Question: which of 12 crystals of space group R-3m has an elastic constant C33 of 77.1 GPa, within 10.0 GPa? The elastic constant C33 is calculated for one candidate at a time with PET-OMat-S in UPET 0.3.1.

Known volume per atom per candidate, taken from previous calculations:

| candidate | volume per atom (Å³) |
|---|---|
| Ta6Al7 | 16.31 |
| NiCuTe2 | 19.60 |
| TlSbTe2 | 34.99 |
| PbSnS2 | 26.00 |
| Li5BrCl4 | 17.79 |
| Ru6GeSn | 14.95 |
| Co3RuSi8 | 13.42 |
| GdYSb2 | 30.39 |
| MnGa2Pt4Re | 15.43 |
| Fe2Co4AgSi | 11.84 |
| CoNiGe4 | 15.27 |
| HgSbS2 | 23.87 |

For crystals of space group R-3m, volume per atom and elastic constant C33 have mostly moved in opposite directions in earlier results: a larger volume per atom, a lower elastic constant C33. Candidates are picked accordingly.

The first candidate, Ta6Al7, gives 291.6 GPa. The result is too high. The next candidate is GdYSb2, with a larger volume per atom of 30.39 Å³. It gives 81.3 GPa. That matches the target within tolerance. The search ends with this crystal.